Target: a volume per atom of 10.7 Å³ for MgAg2C2O6 (R-3), to within 0.1 Å³, by varying the share of Ag replaced by Li. Calculations were done with PBEsol in VASP 6.6.1. Calculations can only be run at the following settings: 0, 25, 50, 75 and 100 %.

A first calculation at 50 % yields 10.3 Å³. The value lies below the target, so a second point at 0 % was calculated to fix the direction. It gives 10.9 Å³. The last two points, joined by a straight line, meet the target at about 17 %. We used 25 %, the nearest setting, which gives 10.7 Å³. That is within the tolerance of the target, so the search stops here.